We want to find the biaxial strain in the (0001) plane at which CaZn2Sb2 (P-3m1) has a minimum direct gap of 0.188 eV, within 0.010 eV. The runs are done with r2SCAN, using GPAW. The calculations are limited to a fixed set of settings, namely -1.5, -1, -0.5 and 0 %, and no values in between are available.

A first run at 0 % yields 0.147 eV. The first run used a setting at one end of the available range, and its value came out too low. Only settings on one side remain, so the next run uses -1 %. It gives 0.293 eV.

If we draw a straight line through the last two points, it meets the target near -0.28 %. We take -0.5 %, the closest setting we have, and obtain 0.221 eV. Here the search ends without a match. The settings -0.5 % and 0 % are neighbours, and the target of 0.188 eV falls between their results, but neither result lies within the tolerance. The closer of the two is -0.5 %, at 0.221 eV. A straight line between the two results would reach the target at about -0.28 %.